Tuning the mean nearest-neighbour distance of CaCuO2 (P4/mmm) by biaxial strain in the (001) plane

Goal: find the biaxial strain in the (001) plane at which the mean nearest-neighbour distance of CaCuO2 (P4/mmm) equals 2.0919 Å to within 0.0030 Å. Method: LDA calculations in VASP. Only the following settings can be used in a run: 0, +1.2, +2.4 and +3.6 %.

At 0 %, the first run gives 2.0292 Å. At this point the result is too low. It is known that stretching a crystal usually moves its atoms apart. Applying this, the next setting is +1.2 %, and the run gives 2.0495 Å. A linear estimate from the last two runs puts the target near +3.7 %. We use the closest available setting, +3.6 %. It gives 2.0905 Å. The result meets the target of 2.0919 Å within the tolerance. The search stops here.